Aim of this series: pick out, from 10 films with (110) faces, a crystal with a density of states near the Fermi level of 2.41 states/eV per atom within 0.05 states/eV per atom, calculating one candidate at a time with PBE in CP2K.

Earlier calculations had given the mean nearest-neighbour distance for every candidate. These values are listed below.

| candidate | crystal structure | film | mean nearest-neighbour distance (Å) |
|---|---|---|---|
| TiV2W(110) | Heusler | 6.5 Å | 2.5987 |
| TiRh2W(110) | P4/mmm | 5.9 Å | 2.5978 |
| AlCo(110) | – | 8 Å, Al at the surface | 2.4246 |
| CoSi2(110) | fluorite | 11.4 Å | 2.3142 |
| HfTa2C3(110) | – | 9 Å, Hf at the surface | 2.1776 |
| Pd(110) | fcc | 9.7 Å | 2.7444 |
| NbC(110) | zinc blende | 5.1 Å | 2.0353 |
| WMoN(110) | I4_1md | 6.0 Å | 2.0027 |
| TaNbMo2(110) | Heusler | 9.0 Å | 2.7334 |
| WGe2(110) | I4/mmm | 7.0 Å | 2.5970 |

Among films with (110) faces, a larger mean nearest-neighbour distance had mostly gone with a higher density of states near the Fermi level in earlier results. The search was steered by this. First candidate: TaNbMo2(110). Its density of states near the Fermi level came out as 0.92 states/eV per atom. Result too low. Moved to a larger mean nearest-neighbour distance with Pd(110) (2.7444 Å): 2.40 states/eV per atom. That matched the target of 2.41 states/eV per atom within the tolerance, and the search among crystals stopped here.